# Finding the right maximum gap near the Fermi level among point defects in crystals that contain cadmium

We have 13 point defects in crystals that contain cadmium to choose from. We want one with a maximum gap near the Fermi level of 0.87 eV, give or take 0.05 eV. Each candidate is calculated in turn with PBEsol in Quantum ESPRESSO 7.5. Earlier calculations give the change in volume per atom of each candidate. Here they are.

```
candidate   crystal structure                                                                defect  change in volume (%)
CdGeO3                    R-3                                                              12.5% Sb                 2.778
Cd2SeS                  P-4m2                                                                25% Mn                −4.413
CdTe                    I-4m2  Ag-doped, +0.75% biaxial strain in the (001) plane, cell of 32 atoms                −0.789
BeCd3SeS3                 R3m                                            As-doped, cell of 32 atoms                −0.002
Zn2Cd2SeS3                 Cm                                            Al-doped, cell of 32 atoms                −0.407
Cd3HgSe2S2               Pmm2                                             P-doped, cell of 32 atoms                −0.208
Zn5CdS6                  P3m1                                             P-doped, cell of 36 atoms                −0.127
ZnCd2Te2Se               Imm2                                            Cu-doped, cell of 30 atoms                −0.964
ZnCdSiO4           I2_12_12_1                                             P-doped, cell of 28 atoms                 4.372
Sc2CdS4                spinel                                            Ca-doped, cell of 28 atoms                 1.694
Cd3Se2S                  P3m1                                            Li-doped, cell of 36 atoms                −1.366
CdSeO3                   Pnma                                                              12.5% Sb                 0.450
CdAs2                  I4_122                                            Ag-doped, cell of 24 atoms                −0.831
```

Earlier results give us a rule of thumb for point defects in crystals that contain cadmium. When the change in volume per atom is larger, the maximum gap near the Fermi level is mostly larger too. This guides which candidate we try.

The first candidate is Ag-doped CdTe. Its maximum gap near the Fermi level comes out as 0.53 eV. That is too low. So next we pick a crystal with a larger change in volume per atom: CdSeO3 with 12.5% Sb, at 0.450 %. It gives 1.98 eV. Using a straight line through the last two results, we aim for a change in volume per atom near −0.498 %. The best match left is Al-doped Zn2Cd2SeS3, at −0.407 %. It gives 1.18 eV. So far the results point to a window. The wanted crystal should have its change in volume per atom between −0.789 % and −0.407 %. That follows from the data and from the rule we searched by. But no untried candidate sits in that window, so the search closes empty. Closest so far: Al-doped Zn2Cd2SeS3, with 1.18 eV.